## A crystal with a given shear modulus among crystals that contain nitrogen

Target: a shear modulus of 47.7 GPa, within 5.0 GPa. Candidates: 10 crystals that contain nitrogen. Each is calculated with MACE-MPA-0 in MACE, one at a time.

The formation energy of each candidate is known from earlier calculations:

```
candidate  structure  formation energy (eV/atom)
ZrNb2WN4        P3m1                     -0.9936
Hf4VCr2N7       C2/m                     -1.3057
Zr3Si3N8          Pm                     -1.0877
Zr2HfVN4        P4mm                     -1.5504
Sc6TiAlN8      Fm-3m                     -1.8027
AlGa2As2N       Imm2                     -0.3859
HfSi5N8           Pm                     -1.1238
Sc6InN7         C2/m                     -1.6410
HfTiNb2N4       Pmm2                     -1.4108
Ti2NbVN4         R3m                     -1.3792
```

Among crystals that contain nitrogen, earlier results link a higher formation energy to a lower shear modulus in most cases. We use this to choose.

Zr3Si3N8 is calculated first. The shear modulus is 28.8 GPa. The result falls short of the target. We move to Hf4VCr2N7, with a lower formation energy of -1.3057 eV/atom, and get 99.8 GPa. A straight line through the last two results puts the target at a formation energy of about -1.1457 eV/atom. Of those left, HfSi5N8 is nearest, with -1.1238 eV/atom. It gives 75.0 GPa. Result: none found. The search rule and the data collected place the formation energy of the wanted crystal between -1.1238 eV/atom and -1.0877 eV/atom. Every candidate not yet tried lies outside this range. The closest value was Zr3Si3N8's, at 28.8 GPa.